From 10 crystals of two elements, a crystal with a minimum optical phonon frequency of 233 cm⁻¹, within 5 cm⁻¹, was sought. Each candidate was calculated individually with r2SCAN+D3(BJ)-ATM in the unnamed code. The search was guided by the known mean atomic mass of each candidate, given in the table below.

```
candidate	structure	mean atomic mass (u)
SnO2	Pbcn	50
HfO2	P2_1/c	70
InS	P6_3mc	73
SnO2	P4_2/mnm	50
HfSe2	P2_1/c	112
MoS2	P6_3/mmc	53
GaP	wurtzite	50
AlAs	wurtzite	51
ZnCl2	R-3m	45
LiAl3	Cu3Au type	22
```

Among crystals of two elements, earlier results showed that the minimum optical phonon frequency was mostly lower where the mean atomic mass was higher, and candidates were chosen accordingly.

Starting with MoS2, we obtained 29 cm⁻¹.

The result was too low, so a crystal with a lower mean atomic mass was chosen next: LiAl3, with a mean atomic mass of 22 u. It gave 232 cm⁻¹.

This matched the target of 233 cm⁻¹ within the tolerance, so this crystal was the one being looked for.